# Finding the biaxial strain in the (001) plane that gives SiGeN2O (Cc) the wanted band gap

This part looks for the biaxial strain in the (001) plane that gives SiGeN2O (Cc) a band gap of 3.75 eV, within 0.04 eV. All runs use LDA in CP2K. Before these calculations, all structures were relaxed with PBE. The settings we can compute are limited to -3, -1.5, 0, +1.5 and +3 %.

To begin with, we calculate at +1.5 % and get 3.47 eV.

The value is too low. With a single run we cannot yet tell the direction, so the next run is at 0 %, which gives 3.75 eV.

This meets the target of 3.75 eV within the tolerance, so no further runs are needed.